### How biaxial strain in the (0001) plane controls the minimum direct gap of ZnSiN2 (R-3m)

Goal of this search: a minimum direct gap of 3.157 eV for ZnSiN2 (R-3m), with a tolerance of 0.020 eV. The setting varied is biaxial strain in the (0001) plane. Calculations use PBE in ABINIT. Each run must use one of the listed settings. These are -3, -2, -1 and 0 %.

We start at 0 %. The result is 2.770 eV. At the end of the range, the first run gave a value that is too low. That leaves settings on one side only. Next is −1 %, which gives 2.906 eV. Next comes a linear estimate. The last two runs point to about −2.8 %. At −3 %, the closest setting, the result is 3.151 eV. The result matches 3.157 eV within the tolerance. We stop here.